# Finding the share of Sc replaced by Pb that gives ScSe (rock salt) a chosen maximum zone-centre vibration frequency

For ScSe (rock salt), I searched for the share of Sc replaced by Pb that gives a maximum zone-centre vibration frequency of 159.31 cm⁻¹ within 10.00 cm⁻¹, using calculations with PET-OMAD-S in UPET. My calculations are limited to the settings 0, 25, 75 and 100 %.

My first run, at 0 %, gave 249.47 cm⁻¹. I began with the extreme setting, but the value it gave was too high. All remaining settings lay on one side of it. With 75 % I obtained 124.34 cm⁻¹.

Because the target fell between the values at 0 % and 75 %, I picked 25 % as a point in between, which gave 192.33 cm⁻¹. I found no setting that works. The neighbouring settings 25 % and 75 % give results on either side of 159.31 cm⁻¹, yet both are outside the tolerance. Of the two, 25 % comes closest with 192.33 cm⁻¹, and a linear estimate puts the target at about 49 %.